Screening tantalum-doped crystals that contain oxygen by change in volume per atom

Which of 9 tantalum-doped crystals that contain oxygen has a change in volume per atom of 0.95 %, within 0.08 %? We calculate the change in volume per atom for one candidate at a time with HSE06 in the unnamed code. We already know the distances to the site's neighbours from earlier calculations. They are:

```
candidate	crystal structure	defect	mean distance to neighbours (Å)
Sr2TiO4	I4/mmm	Ta-doped, cell of 63 atoms	1.9694
YVO4	I4_1/a	Ta-doped, cell of 24 atoms	1.8581
HfNb3O6	R-3	Ta-doped, cell of 40 atoms	2.0096
LiNbO3	R-3	Ta-doped, cell of 40 atoms	1.9955
GeO2	P4_2/mnm	Ta-doped, cell of 48 atoms	1.9818
SnO2	P4_2/mnm	Ta-doped, cell of 24 atoms	2.0111
Ca2Sn3O8	C2/m	Ta-doped, cell of 26 atoms	2.0095
NbGaO4	P2/c	Ta-doped, cell of 48 atoms	1.9903
KNbO3	Amm2	Ta-doped, cell of 40 atoms	2.0136
```

Earlier results for tantalum-doped crystals that contain oxygen link the two properties: a larger distance to the site's neighbours usually means a smaller change in volume per atom. We use this to choose. The first calculation, for Ta-doped LiNbO3, gives a change in volume per atom of 0.14 %. Since the value is too low, the next candidate has a smaller distance to the site's neighbours. That is Ta-doped Sr2TiO4, with 1.9694 Å. Its result is 0.96 %. So this crystal is the one. The search took two runs.